### Locating a target mean nearest-neighbour distance among crystals of space group I4/mmm that contain palladium

Calculations with EAM in LAMMPS, one candidate at a time, are to find which of 11 crystals of space group I4/mmm that contain palladium has a mean nearest-neighbour distance of 2.71 Å within 0.01 Å.

For all candidates, the mean atomic mass is known in advance:

```
candidate,mean atomic mass (u)
Cu3Pd,74
Ag3Pd,108
Ni2Pd,75
FePd4Pt3,133
Au3Pd,174
Fe3Pd2,76
AgPd3,107
Pd2Pt,136
CuPd3,96
AuPd3,129
Ni3Pd2,78
```

In crystals of space group I4/mmm that contain palladium, as earlier results show, the mean nearest-neighbour distance mostly rises with the mean atomic mass, being larger where the mean atomic mass is higher, and the choice follows this.

The calculation for Ag3Pd, taken first, yields 2.85 Å. Since the result is too high, Cu3Pd is taken next, with its lower mean atomic mass of 74 u. It gives 2.61 Å. Drawn through the last two results, a straight line meets the target at a mean atomic mass of about 88 u. Nearest among those left is CuPd3, at 96 u. It yields 2.71 Å. The crystal sought is thus found, its value meeting the target of 2.71 Å within the tolerance.